We look for the pressure that brings the density of GeO2 (Pa-3) to 6.927 g/cm³, allowing a deviation of 0.010 g/cm³. The runs are PBEsol calculations carried out in Quantum ESPRESSO 7.5. Here the available settings are 0, 3, 6 and 12 GPa, and results exist for no others.

At 0 GPa, the first run gives a value of 6.635 g/cm³. As the value we have is too low, we use the fact that pressure raises the density to decide where to go next. This points to 3 GPa, for which the calculation gives 6.711 g/cm³. The linear estimate from the last two runs is about 11.5 GPa, so the next run is at the nearest available setting, 12 GPa. It gives 6.921 g/cm³. At 12 GPa we obtain 6.921 g/cm³, close enough to 6.927 g/cm³, so the search is complete after three runs.

The following table gathers the runs from the steps above, kept in the sequence in which they were made.

```
pressure (GPa)  density (g/cm³)
0                         6.635
3                         6.711
12                        6.921
```